Question: what share of Se replaced by S gives GeSe (single layer) a mean nearest-neighbour distance of 2.481 Å, within 0.006 Å? The runs below use PBEsol as implemented in GPAW. The settings I can compute are limited to 0, 25, 50, 75 and 100 %.

Starting at 50 %, I get 2.434 Å. Too low so far. I probe 100 % to see which way the value moves, and obtain 2.372 Å. That moved away from the target. The next run is on the other side, at 25 %, and gives 2.465 Å. The value moved the right way but stopped short, so I try 0 %, further along. It gives 2.495 Å. I stop here without a hit. The target, 2.481 Å, falls between the results for the adjacent settings 0 % and 25 %, and neither result is close enough. I record 0 % as the closest, with 2.495 Å, and a linear estimate of about 12 % for the point where 2.481 Å would be reached.

The table below lists every run described above, in the order I made them.

| share replaced (%) | mean nearest-neighbour distance (Å) |
|---|---|
| 50 | 2.434 |
| 100 | 2.372 |
| 25 | 2.465 |
| 0 | 2.495 |